Calculations with PBEsol in SIESTA are used to determine the share of Ti replaced by Zr at which HfTi3NbN5 (Imm2) reaches a mean nearest-neighbour distance of 2.17 Å, allowing a deviation of 0.01 Å. Calculations are available only at 0, 33.3, 66.7 and 100 %, so the answer can be given only in terms of these settings.

The first run, at 0 %, gives 2.13 Å. The opening run used a setting at the limit of the range, and its value turned out to be too low. This left only one side of the range open, so the search moved on to 33.3 %, where the value was 2.17 Å. The result is thus within the tolerance, which concludes the search after two runs.